Task: among 12 crystals of four elements, find one with an effective hole mass of 0.6 mₑ, within 0.1 mₑ. Each candidate is calculated in turn with r2SCAN in GPAW. The geometries used here were relaxed with another method, LDA.

We already have the minimum direct gap of each candidate from earlier calculations. They are listed below.

```
candidate,minimum direct gap (eV)
AlGa2InS6 (R3),1.918
Ba2ZrTiO6 (Fm-3m),2.916
Ga4Sb2AsP (I-4),1.241
InCdS2Cl (P2/m),1.372
ScCdS2Cl (P2/m),1.327
AlCdS2Cl (P2/m),2.322
Ga5InAs3P3 (P3m1),0.684
LuAlGa2S6 (R3),1.668
RbKIBr (R3m),4.658
NaTi2BiO6 (P4mm),2.943
Al2In2As3P (Pm),1.401
B3AsPN (P3m1),0.443
```

Earlier results for crystals of four elements show that a larger minimum direct gap mostly goes with a larger effective hole mass. We use this to choose.

The first candidate is Ba2ZrTiO6. Its effective hole mass comes out as 1.2 mₑ. The value is too high. A smaller minimum direct gap should help, so we try Ga4Sb2AsP (1.241 eV). It gives 0.1 mₑ. Linear estimate for the minimum direct gap: about 2.002 eV. Nearest remaining candidate: AlGa2InS6, with 1.918 eV. Result: 0.6 mₑ. The result meets 0.6 mₑ. This is the crystal we sought, found after three runs.